### Tuning the density of GaAs (wurtzite) by biaxial strain in the (11-20) plane

For GaAs (wurtzite), the biaxial strain in the (11-20) plane is adjusted until the density comes to 5.06 g/cm³, within 0.02 g/cm³. The density is calculated with PET-OMAD-S in UPET. Runs are available only at -3, -1.5, 0, +1.5 and +3 %.

The first setting is −3 %. It gives 5.49 g/cm³.

So far the result is too high. Because stretching a crystal usually lowers its density, the search moved to 0 %. That run gave 5.29 g/cm³.

From a straight line through the last two runs, the target lies at about +3.5 %. At +3 %, the nearest setting, the result is 5.06 g/cm³.

The target of 5.06 g/cm³ is reached within the tolerance. The search ends here after three runs.